### How I found the pressure for a chosen lattice parameter c in Si2N2O (Cmc2_1)

I wanted to find the pressure at which Si2N2O (Cmc2_1) has a lattice parameter c of 4.74 Å, give or take 0.01 Å, and used PET-OMAD-S in UPET 0.3.1 to get there. The only settings I can do runs at are 0, 5, 10 and 15 GPa.

First I tried 0 GPa. That gives 4.87 Å.

The result so far is too high, and pressure usually shortens the lattice parameters. That points to 10 GPa, and the run there gave 4.74 Å. This is close enough to 4.74 Å, so no further runs were needed.